## Finding the biaxial strain in the (001) plane that gives W3Mo (Fm-3m) the strain normal to the plane we want

Which biaxial strain in the (001) plane gives W3Mo (Fm-3m) a strain normal to the plane of 0.710 %, to within 0.100 %? We find out by calculating with PET-MAD-S 1.6 in UPET. The runs are limited to -2, -1, +1 and +2 %, and nothing in between.

We begin with −2 %, which gives 1.452 %. Right now we are too high. Here the physics helps: a crystal that is stretched in a plane usually gets thinner across it. That points us to −1 %, which gives 0.730 %. We now hit 0.710 % within the tolerance, which finishes the search after two runs.